The task is to find, among 14 films that contain cadmium, one with an ionisation energy of 6.014 eV, to within 0.040 eV. Each candidate is calculated separately with PBEsol in VASP.

The following table collects the band gap of the candidates from earlier calculations.

\begin{tabular}{lrrr}
\hline
candidate & crystal structure & film & band gap (eV) \\
\hline
MgCd3Ge4N8(010) & – & 14 Å, Mg at the surface & 1.098 \\
MgCdTeS(11-20) & P3m1 & 4.3 Å & 2.664 \\
Cd3HgTe4(010) & Cm & 9.2 Å & 1.372 \\
MgZn2CdTe4(010) & Cm & 4.4 Å & 2.363 \\
BaCdAsF(100) & P4/nmm & 4.4 Å & 0.789 \\
Zn2CdO3(110) & I4/mmm & 4.5 Å & 0.405 \\
Cd5HgTe3Se3(010) & Cm & 6.7 Å & 1.212 \\
Cd5Te4Se(010) & R3m & 4.5 Å & 1.958 \\
Na2CdSnTe4(100) & I-42m & 8.2 Å & 1.076 \\
MgCd2Te2Se(11-20) & P3m1 & 4.5 Å & 2.287 \\
ZnCdO2(11-20) & R3m & 6.7 Å & 0.893 \\
MgZnCd2O4(11-20) & P3m1 & 5.1 Å & 1.159 \\
Zn2Cd2S3O(11-20) & – & 8 Å, O at the surface & 1.785 \\
CdZnS2(110) & I-42d & 7.9 Å & 1.998 \\
\hline
\end{tabular}

Earlier data on films that contain cadmium show a tendency that helps here. Those with a larger band gap mostly also have a higher ionisation energy, and the next candidate is chosen accordingly. First calculated is MgZnCd2O4(11-20), and the result is 5.626 eV. That is too low, so the next candidate has a larger band gap: Zn2Cd2S3O(11-20), with 1.785 eV. It gives 5.908 eV. Joining the last two results by a straight line, the target falls at a band gap of roughly 2.020 eV. Among those left, CdZnS2(110) with 1.998 eV is nearest, and its result is 6.031 eV. This crystal meets the target of 6.014 eV, and the search stops after three runs.